### Selecting from crystals of space group I-42m that contain tellurium by minimum direct gap

Among 12 crystals of space group I-42m that contain tellurium, one with a minimum direct gap of 1.932 eV, within 0.080 eV, is sought. The minimum direct gap is obtained with HSE06 in VASP 6.6.1, one candidate per run. Before the present calculations, each structure was relaxed with r2SCAN.

The following table gives the known mean atomic mass of each candidate.

```
candidate   mean atomic mass (u)
Cu2HgGeTe4                 113.8
Zn4Te3Se                    90.4
Mg2GaCuTe4                  86.5
CdCu2GeTe4                 102.8
TiCdCu2Te4                  99.7
CaCu2GeTe4                  93.8
Ca2AlAgTe4                  90.7
Zn2AlAgTe4                  97.0
Mg2AlAuTe4                  97.9
Ca2GaCuTe4                  90.5
NaMg2AlTe4                  76.1
CdCu2SnTe4                 108.6
```

The candidates are crystals of space group I-42m that contain tellurium. For such crystals of space group I-42m that contain tellurium, earlier results link a higher mean atomic mass with a smaller minimum direct gap in most cases. The choice relies on this link.

The first candidate is CdCu2SnTe4, with a minimum direct gap of 0.665 eV.

The value falls short of the target, so the search moves to a lower mean atomic mass. CaCu2GeTe4, at 93.8 u, gives 1.536 eV.

On a linear estimate, the target corresponds to a mean atomic mass of about 87.1 u. Among the candidates not yet tried, Mg2GaCuTe4 is closest with 86.5 u. Its result is 1.891 eV.

With this result the target of 1.932 eV is met, and the search stops after three runs.